**The shear strain between [010] and [001] needed for a chosen mean nearest-neighbour distance in TiO2 (Pbca)**

Target: a mean nearest-neighbour distance of 1.9168 Å for TiO2 (Pbca), with a tolerance of 0.0008 Å. We vary the shear strain between [010] and [001] and calculate each case with Buckingham in LAMMPS 22 Jul 2025. Only 0, +2.25, +4.5 and +6.75 % are possible settings for a run here.

We start at 0 % and get 1.9192 Å. The first run used an end of the available range and gave a value above the target. Only settings on one side remain, so +2.25 % is run next. It gives 1.9166 Å. That is within the tolerance, so the search stops here. An interpolation between the runs puts the exact target, 1.9168 Å, near +2.08 %.